**Finding the pressure that gives La2MgS4 (spinel) the wanted maximum zone-centre phonon frequency without LO shift**

This page tracks a search: what pressure brings the maximum zone-centre phonon frequency without LO shift of La2MgS4 (spinel) to 300 cm⁻¹, to within 1 cm⁻¹? The calculations use PET-OMat-S in UPET. The workflow accepts only 0, 1.5, 3 and 4.5 GPa as settings, so the answer has to come from this list.

Our first run uses 0 GPa and returns 292 cm⁻¹.

Our first run sits at an extreme setting, and its value comes out too low. Only settings on one side remain, so we try 3 GPa next, which gives 309 cm⁻¹.

Fitting a straight line to the last two runs puts the target near 1.4 GPa. We take 1.5 GPa, the closest setting, which yields 300 cm⁻¹.

That is within the tolerance, so no further runs are needed.